**Screening films with (010) faces that contain oxygen for a given ionisation energy**

To find which of 11 films with (010) faces that contain oxygen has an ionisation energy within 0.1 eV of 4.6 eV, I calculated the candidates in turn with PW91, using SIESTA 5.4.2. The crystal structures I started from were relaxed with PBEsol. From earlier calculations, the band gap of each candidate is already known:

<table>
<tr><th>candidate</th><th>crystal structure</th><th>film</th><th>band gap (eV)</th></tr>
<tr><td>Ta2O5(010)</td><td>Cmmm</td><td>19.5 Å</td><td>0.8</td></tr>
<tr><td>Sc2TiSiO7(010)</td><td>Cm</td><td>8.7 Å</td><td>3.9</td></tr>
<tr><td>Li2NbSbO6(010)</td><td>Amm2</td><td>6.6 Å</td><td>2.2</td></tr>
<tr><td>PbCO3(010)</td><td>–</td><td>8 Å, O at the surface</td><td>3.5</td></tr>
<tr><td>Pb3Se2C3O7(010)</td><td>–</td><td>8 Å, Se at the surface</td><td>1.7</td></tr>
<tr><td>TiSiN2O(010)</td><td>Cc</td><td>11.6 Å</td><td>1.8</td></tr>
<tr><td>Pb3C3S2O7(010)</td><td>–</td><td>8 Å, S at the surface</td><td>2.2</td></tr>
<tr><td>Ba2LaTaO6(010)</td><td>C2/m</td><td>6.1 Å</td><td>2.6</td></tr>
<tr><td>RbKCu2O4(010)</td><td>Amm2</td><td>9.4 Å</td><td>0.3</td></tr>
<tr><td>Si2N2O(010)</td><td>Cmc2_1</td><td>5.5 Å</td><td>2.7</td></tr>
<tr><td>SiGeO4(010)</td><td>P2_1/c</td><td>8.7 Å</td><td>2.8</td></tr>
</table>

Among films with (010) faces that contain oxygen, a larger band gap has mostly gone with a higher ionisation energy in earlier results. I let that steer which candidate to try.

The first crystal I calculated was Li2NbSbO6(010), which gave 7.7 eV.

Too high. Next I took Ta2O5(010), whose band gap is smaller (0.8 eV), and got 5.4 eV.

From a linear estimate based on the last two results, the target should be near a band gap of 0.3 eV. The closest remaining candidate is RbKCu2O4(010), at 0.3 eV, which gave 3.4 eV.

After three runs, I have to stop the search without a match. Going by the results so far and the rule I used to pick candidates, the crystal we want should have a band gap between 0.3 eV and 0.8 eV, but none of the candidates I haven't tried yet falls in that range. The closest I got was Ta2O5(010)'s, at 5.4 eV.